### Search over share of Pd replaced by Au for a chosen density of SrPd2Ge2 (I4/mmm)

At which share of Pd replaced by Au does the density of SrPd2Ge2 (I4/mmm) reach 7.872 g/cm³, within 0.100 g/cm³? I answer this with PBEsol calculations in VASP. The workflow only runs at a fixed set of settings, so I can choose among 0, 25, 50, 75 and 100 % and no other values.

The first run, at 100 %, gives 9.925 g/cm³. Because the first run, at the end of the range, gave a value that was too high, I could only move in one direction. I chose 50 % and obtained 8.838 g/cm³. A straight line through the last two runs reaches the target at about 6 %. The nearest available setting is 0 %, which gives 7.617 g/cm³. The target lies between the results at 0 % and 50 %, so I run at 25 %, which lies between them. It gives 8.237 g/cm³. This search found no setting within the tolerance. The target, 7.872 g/cm³, lies between the results of the neighbours 0 % and 25 %. I keep 0 % as the closest, with 7.617 g/cm³, and a linear estimate between the two gives about 10 %.